The question here is which of 10 crystals of space group P-43m has a band gap of 2.095 eV, within 0.100 eV. We calculate the band gap for one candidate at a time, using LDA in ABINIT. The crystal structures had been relaxed with r2SCAN before these calculations.

For every candidate we already know the mean atomic mass, as listed below.

```
candidate  mean atomic mass (u)
Zn3CdS4                   54.60
Mg3ZnSe4                  56.77
Al3GaSb4                  79.71
Mg3Cu3As4                 56.32
MgZn3S4                   43.59
Mg3ZnO4                   25.29
HgPb3S4                  118.80
Si3As4                    54.85
Zn3BeS4                   41.67
Mg3Cu3Bi4                109.95
```

In crystals of space group P-43m, as earlier results show, the band gap mostly decreases as the mean atomic mass becomes higher. This served as our guide in the search.

For Al3GaSb4, the first candidate, the calculated band gap is 0.347 eV.

The result is below the target. We therefore pick Zn3BeS4, whose mean atomic mass is lower at 41.67 u, and obtain 2.581 eV.

The next candidate is chosen with a straight line through the last two results, which meets the target at a mean atomic mass of about 49.95 u. This is closest to Zn3CdS4 (54.60 u), which gives 1.528 eV.

A linear estimate from the last two results gives a mean atomic mass of about 47.64 u. The closest remaining candidate is MgZn3S4, at 43.59 u. It gives 2.125 eV.

This is within the tolerance of the target value, so this crystal is the one we wanted and no further candidates need to be checked.